Target: a mean nearest-neighbour distance of 2.486 Å within 0.020 Å, among 10 crystals of space group Amm2 that contain nickel. Each candidate is calculated in turn with MACE-MPA-0 in MACE 0.3.16.

Known mean atomic mass of the candidates:

| candidate | mean atomic mass (u) |
|---|---|
| Ni3Cu3Sn2 | 76 |
| TaNiH | 80 |
| Ni3PdSi4 | 49 |
| Zr2AlIn2CdNi4 | 79 |
| Ti3CdNi3Si2 | 54 |
| Ni3Au3Sn2 | 126 |
| CoNiSi | 49 |
| Ni3Ag3Sn2 | 92 |
| Fe3Ni2Re3 | 105 |
| Ti5NiSi2B | 41 |

In earlier results for crystals of space group Amm2 that contain nickel, the mean nearest-neighbour distance is mostly larger where the mean atomic mass is higher. Candidates are chosen accordingly. For Ni3PdSi4, the first candidate, the mean nearest-neighbour distance is 2.366 Å. Too low, hence a higher mean atomic mass. Ni3Cu3Sn2, at 76 u, gives 2.572 Å. Since the value is too high, the search moves to a lower mean atomic mass: Ti3CdNi3Si2 (54 u), giving 2.420 Å. Mean atomic mass of the wanted crystal, as inferred from the results and the search rule: between 54 u and 76 u. No untried candidate lies in this range, so the search stops here. The closest value, 2.420 Å, belongs to Ti3CdNi3Si2.